The task is to find the pressure at which GaBSbP (P3m1) has a minimum direct gap of 0.859 eV, within 0.009 eV, using PBEsol in VASP 6.6.1. Calculations are available only at the following settings: 0, 1.5, 3 and 6 GPa.

Starting at 0 GPa, the value comes out as 0.813 eV. Because the first setting lay at the limit of the range and the value came out too low, only one side is left to search. The run at 1.5 GPa gives 0.861 eV.

The value falls inside the tolerance around the target, 0.859 eV, and the search ends. An interpolation between the runs gives about 1.44 GPa for exactly 0.859 eV.